**The density of NiO (rock salt) as a function of biaxial strain in the (001) plane**

We searched for the biaxial strain in the (001) plane that brought the density of NiO (rock salt) to 6.67 g/cm³, to within 0.02 g/cm³, using MACE-MPA-0 calculations in MACE 0.3.16. Only a fixed set of settings was available for the simulations: -2.4, -1.2, 0, +1.2 and +2.4 %.

The initial run was made at 0 % and gave 6.47 g/cm³. The value so far was too low. Since stretching a crystal usually lowers its density, the next run used -2.4 %, which gave 6.68 g/cm³. With that, the target of 6.67 g/cm³ was met, and the search stopped.